We want to find, among 14 crystals that contain oxygen, one with an effective electron mass of 0.296 mₑ give or take 0.050 mₑ. Each candidate is calculated in turn using VASP with MS2. Each candidate's band gap is known from previous calculations and is listed below.

| candidate | structure | band gap (eV) |
|---|---|---|
| K2InBO4 | F-43m | 2.350 |
| TiO2 | fluorite | 1.624 |
| SiGe3O8 | Immm | 2.499 |
| K3NaSe2O6 | P-3 | 4.690 |
| LaLuMgO4 | I4mm | 3.119 |
| SnO2 | rutile | 1.393 |
| KLaZrTiO6 | I-4 | 2.982 |
| Al2O3 | R-3c | 6.746 |
| BaCaSn2O6 | P4/mmm | 1.691 |
| SrBi2O6 | P-31m | 1.565 |
| ZrSi2GeO8 | C2/m | 3.417 |
| CaSn2PbO6 | P4/mmm | 2.154 |
| SiO2 | P6_3/mmc | 5.843 |
| BaCaZr2O6 | I-42m | 4.030 |

The search draws on a trend seen in earlier results for crystals that contain oxygen: a larger band gap mostly comes with a larger effective electron mass.

For SiO2, the first candidate, we get 0.598 mₑ.

The result is above the target. Next is BaCaZr2O6, whose band gap is smaller at 4.030 eV, and it comes out at 0.968 mₑ.

With BaCaZr2O6, the result moved away from the target. The band gap is a useful guide here, but not a complete one. We need to come down, so we try SnO2, whose band gap of 1.393 eV is smaller. The calculation gives 0.193 mₑ.

Going by a straight line through the last two points, the target should sit at a band gap of about 1.743 eV. The best match still available is BaCaSn2O6, with 1.691 eV. Its result is 0.204 mₑ.

Too low, so we pick a candidate with a larger band gap. CaSn2PbO6 has 2.154 eV and gives 0.266 mₑ.

Since the value is within the tolerance, this is the crystal the search was meant to find.